Searching crystals that contain arsenic for a wanted shear modulus

The question here is which of 11 crystals that contain arsenic reaches a shear modulus of 21.07 GPa, give or take 3.00 GPa. We calculated the shear modulus one candidate at a time, using PET-OMat-S in UPET.

For each candidate, the mean nearest-neighbour distance is known from previous calculations:

```
candidate	mean nearest-neighbour distance (Å)
Al2GaInAsP3 (Pmm2)	2.4149
Ge2SnPbAs2P2 (Cm)	2.5753
Ga3In3SbAsP4 (Pm)	2.4888
Al4HgAs4Se (R3m)	2.4815
TiWAs2 (Imm2)	2.5670
Ga3InSbAs3 (Pmm2)	2.5478
AlInB10As12 (Cm)	2.1183
LaYRh2As2 (Pmm2)	2.6679
Na2MnCoAs2 (P-4m2)	2.6033
Al2Ga2Sb3As (Fmm2)	2.5809
Cr4MoAs4C (P3m1)	2.3496
```

Among crystals that contain arsenic, earlier results show that a lower shear modulus is mostly found where the mean nearest-neighbour distance is larger. This guided our choice. For Al2Ga2Sb3As, our first candidate, we get a shear modulus of 30.74 GPa. The value is above the target, so we picked Na2MnCoAs2, which has a larger mean nearest-neighbour distance (2.6033 Å). Its result is 26.81 GPa. Since this is too high, the next candidate should have a larger mean nearest-neighbour distance. We chose LaYRh2As2 (2.6679 Å) and got 21.79 GPa. This crystal fits the target of 21.07 GPa, and the search ends after three runs.